Here's the question: at which pressure does the lattice parameter a of Na2S (P6_3/mmc) reach 4.6076 Å, to within 0.0090 Å? We answer it with PBE calculations in Quantum ESPRESSO 7.5. Before guessing, remember that the setting can only be 0, 2, 4 and 8 GPa, because those are the runs we are able to do.

The first run, at 0 GPa, gives 4.6613 Å.

So far the result is too high. We know that pressure usually shortens the lattice parameters. That points us to 4 GPa, which comes out at 4.5607 Å.

From a linear estimate based on the last two runs, the target should be near 2.1 GPa, so the next run is at 2 GPa, the nearest available, giving 4.6078 Å.

Close enough to 4.6076 Å, and the search ends after three runs.